Problem: which of 12 crystals that contain selenium has a minimum direct gap of 3.18 eV, to within 0.08 eV? We calculate the minimum direct gap with PBE0@PBE in GPAW, one candidate at a time. Before the calculations, all structures were relaxed with a different method, PBE. Below is the mean atomic mass of each candidate, known before the search starts.

```
candidate    structure  mean atomic mass (u)
YHSe             P-6m2                  56.3
Mg2Zn2Te3Se       Pmm2                  80.1
HgPb2Se3         P-3m1                 142.0
LiYSeO            P3m1                  47.7
CaMgTeSe           R3m                  67.7
Pb5SeS4           C2/m                 124.3
Zn3CdSe2S2        P3m1                  66.3
Mg3Zn5Se7S          Pm                  61.5
MgHgTeSe           R3m                 107.9
SrMgTeSe           R3m                  79.6
PbSe         rock salt                 143.1
ZnCdPb6Se8        P2/m                 128.3
```

For crystals that contain selenium, earlier results suggest a simple rule: a higher mean atomic mass usually means a smaller minimum direct gap. We let this rule steer the search. Starting with PbSe, we find a minimum direct gap of 1.40 eV. The result is below target, so SrMgTeSe, with a lower mean atomic mass of 79.6 u, is next. It gives 3.19 eV. This is the crystal that meets the target of 3.18 eV, so the search is complete.